At what pressure does the lattice parameter a of NbWMo2S8 (P-6m2) reach 3.1739 Å, within 0.0007 Å? Calculations with PBE+D3(BJ) in the unnamed code are used to answer this. The available settings are limited to 0, 0.5, 1 and 1.5 GPa.

The search begins at 0 GPa, with a result of 3.1883 Å. So far the value is too high. The next setting, 0.5 GPa, is chosen on the side indicated by the fact that pressure usually shortens the lattice parameters, and it gives 3.1835 Å.

A straight line through the two latest runs meets the target at roughly 1.50 GPa. The next run is therefore at 1.5 GPa, the nearest available setting, giving 3.1741 Å. With this result inside the tolerance, the search is complete after three runs.